This section describes a search over 14 crystals that contain aluminium. The target is a band gap of 4.09 eV, with a tolerance of 0.20 eV, and each band gap is computed with TPSS in VASP 6.6.1, one candidate at a time. All structures used here were first relaxed with PBE.

Below are the candidates together with their known mean atomic mass.

\begin{tabular}{lrr}
\hline
candidate & structure & mean atomic mass (u) \\
\hline
AlCuO2 & R-3m & 30.6 \\
LaYAl2O6 & R32 & 37.8 \\
V3Al3Bi2Sb & C2 & 85.9 \\
LaAl2BiO6 & I-42m & 49.8 \\
AlSb & wurtzite & 74.4 \\
ScAlO3 & C2/m & 24.0 \\
AlGa2As2N & P3m1 & 55.0 \\
Al4As3P & P3m1 & 45.5 \\
LaScAl2O6 & R32 & 33.4 \\
MgZnAl4O8 & F-43m & 23.3 \\
Y2Sc4AlN7 & C2/m & 34.5 \\
YAl3N4 & Cmmm & 28.2 \\
YSc2AlN4 & Cmmm & 32.7 \\
Al2Ga2InSb5 & Imm2 & 91.7 \\
\hline
\end{tabular}

In crystals that contain aluminium, as earlier results show, the band gap mostly decreases as the mean atomic mass becomes higher. This served as our guide in the search.

The first candidate is YAl3N4, and its band gap comes out as 1.74 eV. To bring the value up, we take MgZnAl4O8, which has a lower mean atomic mass (23.3 u). This gives 4.39 eV. A linear estimate from the last two results gives a mean atomic mass of about 23.9 u. The closest remaining candidate is ScAlO3, at 24.0 u. It gives 4.16 eV. Since this crystal meets the target, we stop here.